## Search for the biaxial strain in the (11-20) plane that gives Cd3TeSeS (P3m1) a target volume per atom

At which biaxial strain in the (11-20) plane does Cd3TeSeS (P3m1) have a volume per atom of 28.25 Å³? A deviation of up to 0.05 Å³ is accepted. The search uses Stillinger-Weber calculations run in LAMMPS 22 Jul 2025. No runs can be made at settings other than -3, -2, -1 and 0 %.

A first run at 0 % gives 28.63 Å³.

Status: the value is too high. Known relation: stretching a crystal usually gives it more volume. Next setting: -1 %. Result: 28.26 Å³. This lies within the tolerance. The search ends after two runs.